## Tuning the density of PbSb2O6 (P-31m) by pressure

We searched for the pressure that brought the density of PbSb2O6 (P-31m) to 7.278 g/cm³, to within 0.020 g/cm³, using MS2 calculations in VASP. Only a fixed set of settings was available for the simulations: 0, 2.5, 5 and 7.5 GPa.

Starting at 0 GPa, the calculation returned 6.933 g/cm³.

With the current value too low, the search drew on a basic fact: pressure raises the density. Following it, the next run was made at 5 GPa and gave 7.265 g/cm³.

With that, the target of 7.278 g/cm³ was met, and the search stopped.